### Matching a target band gap within crystals that contain tantalum

We screened 9 crystals that contain tantalum for a band gap of 2.71 eV, within 0.20 eV, by calculating one candidate at a time with HSE06 in VASP. The crystal structures had been relaxed with PBEsol before these calculations.

For all candidates, the mean atomic mass was available beforehand and is listed below.

```
candidate         mean atomic mass (u)
TaNbCrN3 (P3m1)                     61
TaAl3O7 (C222_1)                    34
CsLiTaNbO6 (R3m)                    51
Sr2ScTaO6 (Pmm2)                    50
Sr2TaGaO6 (I4/m)                    52
TaBiTe4 (Pmn2_1)                   150
Ta3SbS10 (P4mm)                     70
ScHf2TaO8 (I-4)                     59
TaNbO5 (Cmcm)                       51
```

Candidates were chosen according to earlier findings for crystals that contain tantalum, in which a higher mean atomic mass mostly accompanied a smaller band gap.

First, 0.00 eV was obtained for TaBiTe4. The value lay below the target, and the search moved to a lower mean atomic mass. The candidate Ta3SbS10, with a mean atomic mass of 70 u, gave 0.00 eV. As the result was too low, TaAl3O7 followed, with a lower mean atomic mass of 34 u. It gave 4.45 eV. The last two results, joined by a straight line, pointed to a mean atomic mass of about 48 u. Among those left, Sr2ScTaO6 was closest at 50 u, and it gave 2.69 eV. The result met the target of 2.71 eV within the tolerance, and this crystal was taken as the one sought.